The strain along [010] under uniaxial stress required for a target mean nearest-neighbour distance of GaIn2P3 (Imm2)

Which strain along [010] under uniaxial stress gives GaIn2P3 (Imm2) a mean nearest-neighbour distance of 2.417 Å, within 0.001 Å? Runs with PBEsol in VASP 6.6.1 settle the question. Calculations are available only at the following settings: -1.6, -0.8, 0, +0.8 and +1.6 %.

Starting at +1.6 %, the value comes out as 2.426 Å. The value so far is too high. Since stretching a crystal usually moves its atoms apart, the next run uses 0 %, which gives 2.420 Å. A straight line through the two latest runs gives about -0.80 %. Rounded to the nearest setting, -0.8 %, the run yields 2.417 Å. The value falls inside the tolerance around the target, 2.417 Å, and the search ends.